# Screening crystals that contain cadmium by density

Which of 10 crystals that contain cadmium reaches a density of 5.675 g/cm³, within 0.090 g/cm³? We answer by computing candidates in turn with MACE-MPA-0 in MACE 0.3.16.

Each candidate is listed with its known mean atomic mass.

| candidate | mean atomic mass (u) |
|---|---|
| CdAu2SiSe4 (I-4) | 106 |
| In4CdAs4Te (R3m) | 100 |
| MgCd4O5 (R3m) | 55 |
| Li8Cd4PdSn3 (Pm-3m) | 60 |
| CdSeO4 (Cmcm) | 43 |
| BaCdAs2O7 (P-1) | 47 |
| Ca5CdO6 (P2/m) | 34 |
| CdCu2GeTe4 (P1) | 103 |
| CdCu2GeS4 (Ama2) | 55 |
| Cd2Pb3Te4Se (R-3m) | 144 |

In earlier results for crystals that contain cadmium, a higher mean atomic mass usually accompanies a higher density. Candidates are chosen with this in mind.

Ca5CdO6 is calculated first. The result is 4.041 g/cm³. The value lies below the target, so we move to a higher mean atomic mass. In4CdAs4Te has 100 u and gives 5.347 g/cm³. A straight line through the last two results puts the target at a mean atomic mass of about 117 u. Among the remaining candidates, CdAu2SiSe4 comes nearest, at 106 u. It gives 6.738 g/cm³. Since the value is above the target, we try CdCu2GeTe4, with a lower mean atomic mass of 103 u. This gives 5.674 g/cm³. It matches 5.675 g/cm³ within the tolerance. The search ends after four runs.